The pressure at which the band gap of WSiGeO6 (P2) reaches 2.53 eV, within 0.02 eV, is determined from rev-vdW-DF2 calculations performed with Quantum ESPRESSO. Runs could be performed at 0, 3, 6 and 9 GPa only.

The search is started at 0 GPa, where 2.85 eV is obtained.

The value from the first run at an extreme setting was found to be too high, which left settings on one side only. 6 GPa was taken next and gave 2.59 eV.

Since the target has not yet been reached, the setting is moved further in the same direction to 9 GPa, where 2.53 eV is obtained.

This result is within the tolerance, so the search was concluded.

The runs are summarized below in chronological order.

```
pressure (GPa)  band gap (eV)
0                        2.85
6                        2.59
9                        2.53
```